## Looking through films that contain oxygen for a given ionisation energy

I used PBE in GPAW to find which of 9 films that contain oxygen reaches an ionisation energy of 6.836 eV. The tolerance was 0.090 eV, and each run covered one candidate. Each candidate's band gap is known from earlier calculations, as follows:

| candidate | crystal structure | film | band gap (eV) |
|---|---|---|---|
| ZrHfO4(010) | Pc | 10.1 Å | 3.353 |
| Ge6P2N4O3(110) | – | 9 Å, P at the surface | 0.536 |
| HfSiO4(110) | I4_1/amd | 9.4 Å | 4.404 |
| HfTiO4(100) | I-4m2 | 7.8 Å | 2.992 |
| SiCO4(010) | – | 8 Å, O at the surface | 5.596 |
| AlIn2Cu3O6(100) | C2/m | 14.3 Å | 0.150 |
| Zr3HfO8(010) | Immm | 10.4 Å | 2.553 |
| ScInO3(001) | C2/m | 6.6 Å | 2.507 |
| TaNO(001) | P2_1/c | 5.2 Å | 1.831 |

For films that contain oxygen, earlier results link the two properties. Those with a larger band gap mostly have a higher ionisation energy. I picked candidates on that basis.

The search began with TaNO(001). That gives 6.410 eV. The value is too low. Next came ScInO3(001), with a larger band gap of 2.507 eV. That gives 6.439 eV. That is too low. So the next candidate has a larger band gap: ZrHfO4(010), at 3.353 eV. It gives 7.019 eV. From the last two runs, a linear estimate gives a band gap of roughly 3.086 eV. HfTiO4(100) has 2.992 eV, the nearest of those left. The result is 6.852 eV. So this is the crystal that meets 6.836 eV.